### Which of the crystals that contain selenium has the band gap we need

The question was which of 11 crystals that contain selenium has a band gap of 1.12 eV, to within 0.04 eV. I calculated the band gap for one candidate at a time with HSE06 in VASP 6.6.1. For the geometries, I used structures that had been relaxed with r2SCAN beforehand.

The table below lists each candidate together with its mean atomic mass, known beforehand.

| candidate | structure | mean atomic mass (u) |
|---|---|---|
| ZnHgSe2 | R3m | 106.0 |
| InAgSe2 | Pmn2_1 | 95.2 |
| SnPb2Te2Se | P-3m1 | 144.5 |
| Sn2Pb2Se3S | I4/mmm | 115.1 |
| BeSe | NiAs type | 44.0 |
| Au4TeSe5 | I4/m | 131.0 |
| Cu2Ag2TeSe | P4mm | 91.6 |
| ZrSe2 | P2_1/c | 83.1 |
| In3AgP2Se2 | P-4m2 | 84.0 |
| Zn2Hg2SeS3 | P3m1 | 88.4 |
| Cd4Te2SeS | P3m1 | 102.0 |

For crystals that contain selenium, previous results suggest that where the mean atomic mass is higher, the band gap is mostly smaller. I let that guide the search. First up was Cd4Te2SeS, at 0.98 eV. Since the result is below the target, I picked InAgSe2, whose mean atomic mass is lower, at 95.2 u. It came out at 0.00 eV. The result for InAgSe2 moved away from the target, against the rule of thumb, so the mean atomic mass is clearly not all that counts. With the result too low, I turned to BeSe, which has a lower mean atomic mass (44.0 u), and obtained 1.10 eV. So this is the crystal in question, and the search ended after three runs.